# Searching crystals with the spinel structure that contain oxygen for a given density

Question: which of 12 crystals with the spinel structure that contain oxygen has a density of 5.762 g/cm³, within 0.100 g/cm³? We calculate the density with LDA in VASP, one candidate at a time. For each candidate we already have the mean atomic mass:

```
candidate  mean atomic mass (u)
Mg2PbO4                      46
V2InO4                       40
GeFe2O4                      35
Al2CoO4                      25
V2AlO4                       28
CoRh2O4                      47
ZnGa2O4                      38
V2GaO4                       34
PdRh2O4                      54
Fe2SiO4                      29
MgMn2O4                      28
MgAl2O4                      20
```

In earlier results for crystals with the spinel structure that contain oxygen, mean atomic mass and density mostly rise together: a higher mean atomic mass, a higher density. That tells us where to look.

First candidate: V2InO4. Its density comes out at 5.894 g/cm³.

The result is above the target, so we move to a lower mean atomic mass. ZnGa2O4 has 38 u and gives 6.321 g/cm³.

The rule of thumb fails for ZnGa2O4: its result moves away from the target. The mean atomic mass is not the whole story, and we keep going. Since that is too high, we pick a crystal with a lower mean atomic mass, namely V2GaO4 at 34 u. It gives 5.777 g/cm³.

That settles it. This crystal is the one looked for.